Pressure as a means of fixing the lattice parameter a of TiC (rock salt)

The question is at which pressure the lattice parameter a of TiC (rock salt) comes to 4.319 Å to within 0.002 Å. It is answered by calculations with r2SCAN in GPAW. Calculations can be carried out at the following settings only: 0, 2.5, 5 and 10 GPa.

First setting: 5 GPa. Result: 4.306 Å. At this stage the result is too low, and pressure usually shortens the lattice parameters. Setting 0 GPa is therefore run next. It gives 4.332 Å. On a linear estimate the target lies at about 2.5 GPa. Of the settings available, 2.5 GPa is nearest. It gives 4.319 Å. At 2.5 GPa, with 4.319 Å, the target is met. The search took three runs.